Target: a minimum optical phonon frequency of 126 cm⁻¹ (tolerance 6 cm⁻¹) among 11 crystals that contain aluminium. I run PBEsol in VASP 6.6.1 on one candidate after another.

I collect the bulk modulus of each candidate from earlier calculations in the table below.

```json
[
  {"candidate": "AlNiRhRu", "structure": "F-43m", "bulk modulus (GPa)": 224.14},
  {"candidate": "Al2InBiP2", "structure": "Cm", "bulk modulus (GPa)": 63.39},
  {"candidate": "TiNbAlC", "structure": "P-6m2", "bulk modulus (GPa)": 169.02},
  {"candidate": "AlB3As4", "structure": "Amm2", "bulk modulus (GPa)": 110.67},
  {"candidate": "Al3InO6", "structure": "R3", "bulk modulus (GPa)": 213.97},
  {"candidate": "TiAl4Cu", "structure": "I4/mmm", "bulk modulus (GPa)": 81.99},
  {"candidate": "Al4GaAs2P3", "structure": "R3m", "bulk modulus (GPa)": 80.41},
  {"candidate": "AlIn3N4", "structure": "P3m1", "bulk modulus (GPa)": 147.54},
  {"candidate": "AlGa2In2Sb5", "structure": "R3m", "bulk modulus (GPa)": 47.51},
  {"candidate": "ScAlGa2N4", "structure": "P-4m2", "bulk modulus (GPa)": 177.27},
  {"candidate": "Al5Cu", "structure": "I4/mcm", "bulk modulus (GPa)": 87.83}
]
```

Earlier results for crystals that contain aluminium show that those with a higher bulk modulus mostly have a higher minimum optical phonon frequency. I use this to choose the next candidate. I start with AlGa2In2Sb5: 26 cm⁻¹. That is below the target. I move to a higher bulk modulus and take TiNbAlC (169.02 GPa), which gives 90 cm⁻¹. Too low, so next a crystal with a higher bulk modulus: AlNiRhRu, at 224.14 GPa. It gives 166 cm⁻¹. A straight line through the last two results puts the target at a bulk modulus of about 195.13 GPa. Of the candidates left, ScAlGa2N4 is nearest (177.27 GPa), and it gives 127 cm⁻¹. This is the crystal I was looking for, and the search ends after four runs.